# The substitution energy of point defects in crystals that contain zirconium and the choice of a crystal

Here the search runs over 12 point defects in crystals that contain zirconium. The aim is a substitution energy of 1.68 eV, within 0.30 eV, and each candidate is calculated separately with MACE-MPA-0 in MACE.

The following table gives, for each candidate, the change in volume per atom obtained in earlier calculations.

```
candidate   crystal structure                      defect  change in volume (%)
Zr7HfN8                  C2/m  Nb-doped, cell of 32 atoms                 -0.59
Zr2InC               P6_3/mmc  Zn-doped, cell of 32 atoms                 -0.69
ZrC                 rock salt   P-doped, cell of 32 atoms                  2.10
MgZrInC                 P-6m2   O-doped, cell of 32 atoms                 -1.44
ZrTiN2                   R-3m   B-doped, cell of 32 atoms                  0.93
ZrTaB4                 P6/mmm  Hf-doped, cell of 24 atoms                 -0.64
Ba3Zr2HfO9              P-3m1  Sr-doped, cell of 30 atoms                 -0.71
SrZrO3                   Pnma  Bi-doped, cell of 40 atoms                  1.70
Zr5HfN6                  P2/m   C-doped, cell of 24 atoms                  0.35
Zr3N2                    R-3c   O-doped, cell of 30 atoms                  0.13
Zr2HfTiO8               I-42m   N-doped, cell of 24 atoms                  1.08
ZrSnSe2S2                  Cc  Al-doped, cell of 24 atoms                 -2.42
```

Earlier results for point defects in crystals that contain zirconium show that those with a larger change in volume per atom mostly have a higher substitution energy. This guides the choice of the next candidate.

1. We begin with O-doped MgZrInC and obtain -4.51 eV.
2. Since the value is too low, the next candidate is B-doped ZrTiN2, with a larger change in volume per atom of 0.93 %. Its result is 1.87 eV.

Since the result is within the tolerance, the search has found its crystal.